**Finding a crystal with a given mean nearest-neighbour distance among crystals of space group R-3m**

The search covers 10 crystals of space group R-3m, with the goal of a mean nearest-neighbour distance of 3.91 Å within 0.06 Å. One candidate at a time is calculated with PET-MAD-S 1.6, run in UPET. The table below gives the known mean atomic mass of every candidate.

| candidate | mean atomic mass (u) |
|---|---|
| TiCu | 56 |
| SrLa | 113 |
| Cu5Ge2 | 66 |
| ZrZnH6 | 20 |
| Zr3Hf2CN4 | 70 |
| Cs2Rb2PI | 99 |
| Li3AgSe2 | 48 |
| ZrHf3C4 | 84 |
| RbLuS2 | 81 |
| ScTiH4 | 16 |

In earlier results for crystals of space group R-3m, candidates with a higher mean atomic mass have mostly had a larger mean nearest-neighbour distance. This is used here to narrow the choice. We begin with Cs2Rb2PI, for which the calculation gives 3.54 Å. To raise the value toward the target, we move to a higher mean atomic mass with SrLa, whose mean atomic mass is 113 u. Its result is 3.88 Å. This is the crystal the search was looking for, so no further candidates need to be checked.